Calculations with r2SCAN+rVV10 in the unnamed code are run on one candidate at a time to find which of 11 crystals that contain copper has a longitudinal speed of sound of 7.002 km/s, within 0.100 km/s.

Earlier calculations give the mean nearest-neighbour distance of each candidate, and these values are listed in the following table.

```
candidate	mean nearest-neighbour distance (Å)
TaCu3Se4 (P-43m)	2.44
Sr2CuTeO6 (I4/m)	2.07
GaCuSe2 (P-4m2)	2.40
TaCu3S4 (P-43m)	2.32
ScAlCu2O4 (P-3m1)	1.88
In2CuAgSe4 (I-4)	2.49
GaInCu2Se4 (I-42m)	2.43
TaCu3Te4 (P-43m)	2.60
AlGaCu2O4 (P-3m1)	1.87
Cu3AgO2 (R-3m)	1.88
AlInCu2O4 (P-3m1)	1.89
```

In earlier results for crystals that contain copper, a lower longitudinal speed of sound mostly appears together with a larger mean nearest-neighbour distance, and the search used this relation to decide which candidates to calculate. The search begins with GaInCu2Se4, and the calculation gives 4.291 km/s. The value falls short, so AlInCu2O4 is calculated next, as its mean nearest-neighbour distance of 1.89 Å is smaller. This gives 6.237 km/s. Since the value lies below the target, the search moves to a smaller mean nearest-neighbour distance and takes AlGaCu2O4 (1.87 Å), which yields 7.045 km/s. That result matches the target of 7.002 km/s, so this crystal is the one that was sought.